### Finding the right band gap among crystals of space group Pmn2_1

We look for a band gap of 3.206 eV, within 0.200 eV, among 12 crystals of space group Pmn2_1. The band gap is calculated with HSE06 in the unnamed code, one candidate at a time. The structures used here come from an earlier relaxation with r2SCAN. We do not need to calculate the mean atomic mass. It is known for all candidates:

```
candidate,mean atomic mass (u)
PtSnSb,145.2
CsRbPb2Br6,111.2
HgSO4,49.4
TiGeO4,30.7
AuSnSb,145.8
CoNiSi2,43.4
NiPtSi2,77.5
HfGeO4,52.5
ZrGeO4,38.0
Li3TaO4,33.2
ZnCdTe2,108.2
Ga2SbAs,84.0
```

Among crystals of space group Pmn2_1, a higher mean atomic mass mostly goes with a smaller band gap, according to earlier results. That helps us pick the next candidate. Our first calculation is for ZnCdTe2. It gives 1.764 eV. The result is too low. We move to a lower mean atomic mass and take Ga2SbAs (84.0 u). It gives 0.730 eV. Ga2SbAs moved us away from the target. The mean atomic mass alone does not decide the result. The search continues. We are below the target. So we look for a lower mean atomic mass. ZrGeO4, at 38.0 u, gives 3.780 eV. Using a straight line through the last two results, we aim for a mean atomic mass near 46.7 u. The best match left is HgSO4, at 49.4 u. It gives 3.192 eV. HgSO4 gives 3.192 eV. That meets the target of 3.206 eV. It took four runs.